# Tuning the density of LaMg2Ni9 (R-3m) by biaxial strain in the (0001) plane

The question is which biaxial strain in the (0001) plane gives LaMg2Ni9 (R-3m) a density of 7.360 g/cm³, within 0.009 g/cm³. Runs at several settings with PET-OMat-S in UPET 0.3.1 answer it. For reference, the available settings are -1, -0.5, 0, +0.5 and +1 %, and no others.

The first run, at 0 %, gives 7.259 g/cm³.
A value that is too low calls for a change of setting, and stretching a crystal usually lowers its density. The next choice is −1 %, with a result of 7.355 g/cm³.
The value is now close enough to 7.360 g/cm³, and the search ends after two runs.